We want to find the biaxial strain in the (110) plane that brings the volume per atom of RuO2 (rutile) to 10.317 Å³, give or take 0.040 Å³, using MS1 in VASP. Runs can be done at -1.5, 0, +1.5 and +3 %, but not at any setting in between or beyond.

At 0 %, the first result is 10.530 Å³.

Physics helps here: stretching a crystal usually gives it more volume. As the current value is too high, we move to -1.5 %. The result is 10.292 Å³.

That meets the target of 10.317 Å³. The search is complete after two runs.